**Ionisation energy screening of sheets that contain bromine**

The task is to find which of 10 sheets that contain bromine has an ionisation energy of 7.516 eV, within 0.060 eV. We calculate the ionisation energy one candidate at a time with LDA in GPAW 26.7.0. The structures are relaxed with PBE+D3(BJ) first and then used as they are. Earlier calculations supply the band gap for every candidate. The table collects these values.

```
candidate,form,band gap (eV)
NbInP2Br2,single layer,0.36
InBr3,2 layers,2.47
YBr3,2 layers,3.59
MgZnBr4,single layer,3.58
LiInI2Br2,2 layers,1.45
PtPBr,3 layers,0.45
GaAgBr4,2 layers,1.07
BiBr3,2 layers,2.69
AgSbBr4,2 layers,1.26
NiBr2,2 layers,0.33
```

Earlier results show a trend within sheets that contain bromine. A larger band gap mostly comes with a higher ionisation energy, which points to the next candidate.

1. The first candidate is GaAgBr4, with an ionisation energy of 6.221 eV.
2. Below target. Next comes MgZnBr4, with a larger band gap (3.58 eV), and the result is 7.396 eV.
3. The value undershoots, so we select YBr3, whose band gap of 3.59 eV is larger. This gives 7.489 eV.

That value meets the target, which identifies this crystal and ends the search.